### Setting the share of S replaced by Se so that TiS (NiAs type) has the required lattice parameter a

Which share of S replaced by Se gives TiS (NiAs type) a lattice parameter a of 3.236 Å, within 0.001 Å? Runs with HSE06 in the unnamed plane-wave code settle this. Restrict the search to 0, 4.17, 6.25 and 12.5 %, since these are the only settings at which runs can be carried out.

At 0 % the result is 3.212 Å.

Since the first run was already at an end of the range and came out too low, all remaining settings lie on one side. 4.17 % is next and gives 3.220 Å.

Linearly, the target would lie at about 12.5 %. The closest setting available is 12.5 %. It gives 3.235 Å.

This is within the tolerance of the target, so the search ends here.

The runs described above are collected in the following table, in the order they were performed.

| share replaced (%) | a (Å) |
|---|---|
| 0 | 3.212 |
| 4.17 | 3.220 |
| 12.5 | 3.235 |